Our goal is a maximum zone-centre phonon frequency without LO shift of 681 cm⁻¹, within 30 cm⁻¹, and the candidates are 11 crystals that contain germanium. Each is calculated separately with PET-MAD-S 1.6+D3(BJ) using UPET 0.3.1. From earlier calculations, we know the volume per atom of each candidate. The values are collected in the table below.

| candidate | structure | volume per atom (Å³) |
|---|---|---|
| GeSnSb4Te8 | Cm | 31.86 |
| Si3Ge3N8 | R-3m | 8.90 |
| Si4GeSnN8 | Pm | 11.50 |
| GeSeS | C2/m | 21.23 |
| Si3Ge3N8 | R3 | 10.28 |
| ZnGeN2 | R3m | 11.39 |
| ZnGePbSe4 | I-4 | 29.13 |
| Si4GePbN8 | F-43m | 9.43 |
| MoGeP2F4 | Amm2 | 20.75 |
| Si2GeC | I-42d | 14.69 |
| ZrPtGe | half-Heusler | 19.34 |

Since earlier results for crystals that contain germanium show that a larger volume per atom mostly goes with a lower maximum zone-centre phonon frequency without LO shift, the volume per atom of each candidate serves as a guide in choosing which one to try.

1. The first candidate is ZnGeN2, and its maximum zone-centre phonon frequency without LO shift comes out as 809 cm⁻¹.
2. Because the last value is too high, the next candidate should have a larger volume per atom. Si2GeC, at 14.69 Å³, is chosen and yields 680 cm⁻¹.

Because this result meets the target of 681 cm⁻¹ within the tolerance, this crystal is the one the search was after.